### Which of the crystals of space group F222 reaches the wanted density

The search covers 13 crystals of space group F222 and looks for a density of 5.580 g/cm³, allowing 0.200 g/cm³. Candidates are calculated singly with PBE, using CP2K 2026.2.

The mean atomic mass of every candidate is already known and is listed in the table below.

\begin{tabular}{lr}
\hline
candidate & mean atomic mass (u) \\
\hline
HfTaSi4 & 78.63 \\
TiNbGe4 & 71.88 \\
Pd2Si3Ge & 61.62 \\
K4NbVAg2S8 & 48.28 \\
ZrTaSi4 & 64.09 \\
VNiSi2Ge2 & 51.84 \\
TaSiGe & 93.89 \\
ZrTiSi2Ge2 & 56.75 \\
TaNbSi4 & 64.37 \\
TiVSi4 & 35.19 \\
HfNiSi2Ge2 & 73.10 \\
TiTaSi4 & 56.86 \\
TiVSi2Ge2 & 50.04 \\
\hline
\end{tabular}

Since, among crystals of space group F222, the density has mostly been higher where the mean atomic mass is higher, the workflow takes this into account when choosing the next candidate.

The first candidate is ZrTaSi4, whose density comes out as 6.835 g/cm³. With the last result too high, VNiSi2Ge2 is chosen next for its lower mean atomic mass of 51.84 u. Its calculation gives 6.175 g/cm³. The linear estimate from the last two results is a mean atomic mass of about 40.80 u. Among those left, TiVSi4 lies closest (35.19 u) and gives 4.348 g/cm³. From the last two points, a linear estimate suggests a mean atomic mass of roughly 46.42 u. The candidate nearest to this is K4NbVAg2S8, with 48.28 u, and its result is 2.837 g/cm³. Contrary to the rule of thumb, K4NbVAg2S8 lands further from the target, so the mean atomic mass cannot be the only factor. The search goes on. With the last result too low, TiVSi2Ge2 is chosen next for its higher mean atomic mass of 50.04 u. Its calculation gives 5.736 g/cm³. This crystal is therefore the one the search was looking for, and the search ends after five runs.